Searching films with (001) faces that contain platinum for a target surface energy

Here we go through 11 films with (001) faces that contain platinum, calculating the surface energy of one at a time with MEAM in LAMMPS 22 Jul 2025, until one reaches 2.89 J/m² within 0.06 J/m².

Here are the mean nearest-neighbour distances of the candidates, from calculations done before.

```
candidate	crystal structure	film	mean nearest-neighbour distance (Å)
TiPt8(001)	I4/mmm	7.9 Å	2.725
VPt2(001)	Immm	4.2 Å	2.659
Ni3Pt2(001)	C2/m	12.4 Å	2.514
Ni3Pt(001)	C2/c	7.3 Å	2.489
Pt(001)	fcc	9.9 Å	2.745
Pt2Mo(001)	Immm	4.1 Å	2.768
Ni2Pt(001)	Immm	7.7 Å	2.477
CoPt(001)	Pmma	4.6 Å	2.497
Cu4Pt(001)	Immm	19.5 Å	2.539
AlPt(001)	P2_13	9.7 Å	2.498
NiPt3(001)	C2/c	4.4 Å	2.638
```

Earlier results for films with (001) faces that contain platinum show that those with a larger mean nearest-neighbour distance mostly have a higher surface energy. This guides the choice of candidates. For Ni2Pt(001), the first candidate, the surface energy is 1.70 J/m². The result is below the target. Next is Pt(001), with a larger mean nearest-neighbour distance of 2.745 Å, which gives 2.27 J/m². Since the value is too low, we move to Pt2Mo(001), which has a larger mean nearest-neighbour distance (2.768 Å). The result is 2.89 J/m². This crystal is the one we were looking for.